We want to find the pressure at which BaTe (rock salt) has a minimum direct gap of 2.36 eV, within 0.01 eV. The runs are done with HSE06@PBE in GPAW. Before the calculations, all structures were relaxed with a different method, PBEsol. Keep in mind that calculations are available only at 0, 1, 2 and 3 GPa, so the answer has to be one of these settings.

We start at 2 GPa and obtain 2.43 eV. Too high. To learn which direction helps, we make a second run at 1 GPa and obtain 2.51 eV.

Drawing a straight line through the last two results, we expect the target at about 2.9 GPa. The nearest setting we can use is 3 GPa, and it gives 2.36 eV. The result lies within the tolerance, and we are done.